AlHO2 (Pa-3): finding the thickness of a film with (001) faces that gives a chosen ionisation energy

Using PBEsol in GPAW, I searched for the thickness of a film with (001) faces that brings the ionisation energy of AlHO2 (Pa-3) to 6.937 eV, within 0.010 eV. The available settings are 4.8, 7.1, 9.5 and 11.9 Å. No runs are possible between or beyond these values.

I started at 11.9 Å, which gave 7.032 eV.

My first run used a setting at one end of the available range, and its value was already too high. That left only the settings on one side, so I ran 7.1 Å next, which gave 6.942 eV.

Since this lies within the tolerance, no further runs were needed. The search took two runs in total.